Biaxial strain in the (001) plane and the mean nearest-neighbour distance of ZnSe (zinc blende)

This section asks one question. What biaxial strain in the (001) plane gives ZnSe (zinc blende) a mean nearest-neighbour distance of 2.4451 Å, within 0.0010 Å? Runs with PBEsol in Quantum ESPRESSO settle it. The calculations can be done at -2, -1, 0, +1 and +2 % only.

At +2 %, the first run yields 2.4511 Å.
The current result is too high. Because stretching a crystal usually moves its atoms apart, the search turned to 0 %, which gave 2.4378 Å.
The last two runs define a straight line. It meets the target near +1.1 %. The nearest setting we can use is +1 %, which gives 2.4444 Å.
The target of 2.4451 Å is reached at +1 %, with 2.4444 Å.